Which of 9 magnesium-doped crystals has a maximum gap near the Fermi level of 3.491 eV, within 0.100 eV? The maximum gap near the Fermi level is calculated with PBEsol in the unnamed plane-wave code, one candidate at a time.

Earlier calculations give the distance to the site's neighbours of each candidate, listed in the table below.

| candidate | crystal structure | defect | mean distance to neighbours (Å) |
|---|---|---|---|
| ZnTe | wurtzite | Mg-doped, cell of 36 atoms | 2.7499 |
| LiZrAlPd | F-43m | Mg-doped, cell of 32 atoms | 2.7873 |
| ZnSiO3 | Ibam | Mg-doped, cell of 40 atoms | 1.9326 |
| Ga5AsP4 | Cm | Mg-doped, cell of 30 atoms | 2.4804 |
| ZnSiN2 | I-42d | Mg-doped, cell of 40 atoms | 2.0547 |
| LaBi2IO4 | P4/mmm | Mg-doped, cell of 32 atoms | 2.0725 |
| PbTe | rock salt | Mg-doped, cell of 32 atoms | 3.0716 |
| ZnS | zinc blende | Mg-doped, cell of 32 atoms | 2.4176 |
| GaAl3N4 | Pm | Mg-doped, cell of 32 atoms | 2.0441 |

Earlier calculations on magnesium-doped crystals show that the maximum gap near the Fermi level mostly decreases as the distance to the site's neighbours increases. This rule, which we apply only to magnesium-doped crystals, guides the choice. Our first choice is Mg-doped Ga5AsP4, which gives 1.358 eV. Since the value is too low, we look for a smaller distance to the site's neighbours. Mg-doped ZnSiO3, at 1.9326 Å, gives 3.555 eV. That matches the target of 3.491 eV, and the search is complete.